**The mean nearest-neighbour distance of In5Sb2As2P (R3m) as a function of biaxial strain in the (0001) plane**

This section follows a search for the biaxial strain in the (0001) plane at which the mean nearest-neighbour distance of In5Sb2As2P (R3m) equals 2.687 Å within 0.002 Å, using PBE in VASP 6.6.1. It is worth keeping in mind that the runs are limited to a fixed set of settings, namely -3, -1.5, 0, +1.5 and +3 %.

At +1.5 %, the starting point, the result is 2.699 Å. As stretching a crystal usually moves its atoms apart, and the present value is too high, the search moves towards 0 %. With this setting we obtain 2.688 Å. The result therefore meets the target of 2.687 Å within the tolerance, and we end the search.